Setting the density of Cr3Ir (Pm-3n) through the choice of strain along [110] under uniaxial stress

The task is to find the strain along [110] under uniaxial stress that puts the density of Cr3Ir (Pm-3n) at 11.919 g/cm³, with a tolerance of 0.005 g/cm³. We calculate with PET-OMAD-S, using UPET. The available settings are -1.6, -0.8, 0, +0.8 and +1.6 %. There are no runs at any other setting.

The first run is at 0 % and gives 11.948 g/cm³. The value so far is too high. Since stretching a crystal usually lowers its density, the next setting to try is +1.6 %, on the side that this points to. It gives 11.896 g/cm³. On a straight line through the last two results, the target sits at about +0.89 %. At +0.8 %, the nearest setting, we get 11.922 g/cm³. This lies within the tolerance of the target, and the search is done.